Calculations with PBE in VASP are made one candidate at a time, to find which of 15 films that contain lutetium has a surface energy of 0.562 J/m², within 0.050 J/m².

The table below lists the mean nearest-neighbour distance of each candidate, taken from earlier calculations.

| candidate | crystal structure | film | mean nearest-neighbour distance (Å) |
|---|---|---|---|
| LuN(001) | rock salt | 7.1 Å | 2.305 |
| La3LuO6(11-20) | P3m1 | 7.7 Å | 2.243 |
| LuScBiSb(11-20) | R3m | 8.6 Å | 2.933 |
| La2LuYO6(11-20) | P3m1 | 5.7 Å | 2.187 |
| KLuS2(11-20) | R-3m | 6.0 Å | 2.748 |
| Na2LaLuS4(010) | C2/m | 10.1 Å | 2.713 |
| LuNbO4(001) | P2_1 | 5.3 Å | 2.015 |
| LuInCu2(110) | Heusler | 9.3 Å | 2.801 |
| LaLuO3(11-20) | P3m1 | 7.5 Å | 2.179 |
| LuNi2B2C(100) | I4/mmm | 8.7 Å | 1.832 |
| Li2LuMg(110) | Heusler | 10.0 Å | 2.988 |
| LuYBiAs(11-20) | R3m | 4.2 Å | 2.791 |
| LuBi(001) | rock salt | 9.3 Å | 3.053 |
| LuAlO3(11-20) | R3c | 7.9 Å | 1.910 |
| LuYO3(11-20) | P-3m1 | 5.4 Å | 2.161 |

For films that contain lutetium, earlier calculations suggest that the surface energy is mostly lower when the mean nearest-neighbour distance is larger. The choice of candidates follows that trend.

First up is LuYO3(11-20), with a result of 1.543 J/m². Too high, then. Next is LuBi(001), whose mean nearest-neighbour distance of 3.053 Å is larger, and it yields 0.493 J/m². A straight line through the last two results puts the target at a mean nearest-neighbour distance of about 2.994 Å. Of the candidates left, Li2LuMg(110) comes nearest (2.988 Å), and it gives 0.701 J/m². After three runs, the search ends without a match. Judging by the results so far and the rule that steered the search, the crystal being sought should have a mean nearest-neighbour distance between 2.988 Å and 3.053 Å, yet none of the untried candidates falls in that range. The nearest result came from LuBi(001), at 0.493 J/m².